To identify which of 8 crystals of space group I4/mmm has an elastic constant C33 of 311.3 GPa within 10.0 GPa, we compute the elastic constant C33 of individual candidates sequentially with r2SCAN+rVV10 in VASP 6.6.1.

Previously calculated values of the mean nearest-neighbour distance are available for all candidates and are reported in the table that follows.

| candidate | mean nearest-neighbour distance (Å) |
|---|---|
| PdBi2 | 2.9649 |
| Au | 2.8559 |
| TaSi2 | 2.6706 |
| Hf2Pd | 2.8608 |
| Mg | 3.0755 |
| Zr2Pd | 2.8924 |
| HgCl | 2.4646 |
| Al2Ru | 2.5824 |

As earlier results for crystals of space group I4/mmm show, candidates whose mean nearest-neighbour distance is larger usually have an elastic constant C33 that is lower. The search is steered by this trend.

For the first candidate, Mg, the calculation yields 54.9 GPa.

With the result too low, Al2Ru is selected for its smaller mean nearest-neighbour distance (2.5824 Å). Its calculated value is 306.3 GPa.

This identifies the crystal sought, and no further candidates need to be examined.